Reaching a wanted volume per atom in GeBi2Sb2Te7 (P3m1) by adjusting the biaxial strain in the (0001) plane

Using optB88-vdW in CP2K, we search for the biaxial strain in the (0001) plane at which the volume per atom of GeBi2Sb2Te7 (P3m1) equals 33.992 Å³ to within 0.040 Å³. In answering this, we are restricted to the settings at which a run can be made, namely -2.4, -1.6, -0.8 and 0 %.

The search opens with a run at 0 %, which gives 34.498 Å³. We know that stretching a crystal usually gives it more volume. With the current value too high, this points us toward -0.8 %, and the run there gives 34.258 Å³. If we draw a straight line through the last two results, it meets the target at roughly -1.69 %. We therefore run at -1.6 %, the closest setting available, and obtain 34.004 Å³. That falls within the tolerance, so no further runs are needed, and the search is complete after three runs.

The table below collects all of the runs just described, listed in the order in which they were carried out.

```
strain (%)  volume per atom (Å³)
0                         34.498
-0.8                      34.258
-1.6                      34.004
```